In this exercise we ask at which share of Te replaced by Se the mean nearest-neighbour distance of PtTe (R-3m) reaches 2.50 Å, within 0.01 Å. We answer the question with rev-vdW-DF2 calculations in VASP. The set of possible settings is fixed: runs can be made at 0, 12.5, 62.5, 87.5 and 100 %, but not at any other value.

As a starting point we take 100 %, and the result is 2.46 Å. Run one took an extreme setting and fell short. Settings on one side are all that is left. Trying 87.5 % gives 2.47 Å. Fitting a straight line through the last two runs, we expect the target at about 50 %, so the next run is at 62.5 %, the nearest possible setting. It gives 2.50 Å. At 62.5 % the result of 2.50 Å lies within the tolerance, and after three runs the search is complete.

The runs discussed so far are summarised below, in the sequence in which they were performed.

```
share replaced (%)  mean nearest-neighbour distance (Å)
100                                                2.46
87.5                                               2.47
62.5                                               2.50
```